# NaBF4 (Cmcm): setting the minimum optical phonon frequency by biaxial strain in the (001) plane

At which biaxial strain in the (001) plane does NaBF4 (Cmcm) reach a minimum optical phonon frequency of 36.1 cm⁻¹, to within 1.0 cm⁻¹? This is settled by PBE calculations run in VASP 6.6.1. Available settings for the runs: -1, 0, +1 and +2 %, and no others.

A first run is made at -1 % and gives 47.3 cm⁻¹.

With the starting run at the edge of the range and its value too high, all remaining candidates lie on one side. Result for 0 %: 43.1 cm⁻¹.

Fitting a straight line to the last pair of runs points to about +1.7 %. At +2 %, the nearest setting on offer, the result is 32.8 cm⁻¹.

The target should fall at about +1.4 %, going by a straight line through the last two runs. +1 % is the nearest available choice and gives 39.3 cm⁻¹.

Outcome: nothing within tolerance. Results for the neighbouring settings +1 % and +2 % lie on either side of 36.1 cm⁻¹. +1 % comes closest with 39.3 cm⁻¹, and a straight line between the two reaches the target at about +1.5 %.